This page records a search for the pressure that gives Mo (bcc) a mean nearest-neighbour distance of 2.6990 Å, within 0.0030 Å. All runs were made with TPSS in VASP 6.6.1. Only the settings 0, 5, 10 and 20 GPa can be used for the runs.

A starting run at 5 GPa yields 2.7144 Å. It is known that pressure usually brings the atoms closer together. With the current value too high, the search was therefore moved to 10 GPa, which gave 2.6997 Å. 2.6997 Å at 10 GPa is within the tolerance, so the target is met.